Among 11 crystals of space group P6_3/mmc, the one with a mean nearest-neighbour distance of 2.5735 Å, within 0.0400 Å, is sought. The mean nearest-neighbour distance is calculated for one candidate at a time with PBE in VASP 6.6.1.

The table below summarizes the mean atomic mass of each candidate, which does not need to be calculated.

| candidate | mean atomic mass (u) |
|---|---|
| GdAlHg | 128.27 |
| YAuO2 | 79.47 |
| ScAu3 | 158.97 |
| MnSi | 41.51 |
| GaAgO2 | 52.40 |
| Ti3C2 | 33.52 |
| CsLiS | 57.30 |
| Na2Pt | 80.35 |
| Pd2Si | 80.31 |
| CsCdBr3 | 97.01 |
| Ga3In | 81.00 |

Among crystals of space group P6_3/mmc, earlier results indicate that the mean nearest-neighbour distance is mostly larger where the mean atomic mass is higher. This trend was used in selecting candidates.

The calculation for GaAgO2, chosen as the first candidate, gives 2.0489 Å.

Since the value is too low, the search moves to a higher mean atomic mass. For CsCdBr3, with 97.01 u, 3.0455 Å is obtained.

A straight line through the last two results places the target at a mean atomic mass of about 75.88 u. Of the remaining candidates, YAuO2 (79.47 u) comes closest and gives 2.0998 Å.

The straight line through the latest two results reaches the target near a mean atomic mass of 88.26 u. Ga3In, whose mean atomic mass of 81.00 u is the closest of the remaining candidates, is calculated next and gives 3.0047 Å.

A crystal with a lower mean atomic mass is required because the result lies above the target. Pd2Si, with a mean atomic mass of 80.31 u, is calculated next and gives 2.5489 Å.

This is within the tolerance of the target, 2.5735 Å, and this crystal is therefore identified as the one sought. The search ended after five runs.